We look among 13 crystals that contain titanium for one with a minimum direct gap of 1.64 eV, within 0.09 eV. The minimum direct gap is calculated for one candidate at a time, with PBE in GPAW.

For each candidate, the mean nearest-neighbour distance is known from earlier calculations. The values are as follows.

```
candidate,structure,mean nearest-neighbour distance (Å)
TiGeO3,Amm2,1.862
Zr2HfTiS8,I-42m,2.449
CdTiO3,R-3,1.965
TiSnPb2O6,Imm2,2.052
PbTiO3,R3m,1.993
HfTiSn2O6,Pmm2,2.014
MgTi2ZnO6,R3,1.917
ZrTiGe2O6,Fm-3m,2.130
TiMnO3,R3c,1.925
ZrTiPb2O6,Imm2,2.037
HfTi3O8,P3m1,1.828
KLaTi2O6,P4/mmm,2.116
HfTiO4,Cm,1.921
```

Among crystals that contain titanium, those with a larger mean nearest-neighbour distance mostly have a smaller minimum direct gap, according to earlier results. The search uses this trend.

A first calculation, for CdTiO3, gives 3.03 eV. Too high, so a crystal with a larger mean nearest-neighbour distance is tried: ZrTiGe2O6, at 2.130 Å, which gives 1.66 eV. This crystal matches the target of 1.64 eV. No further candidates are needed.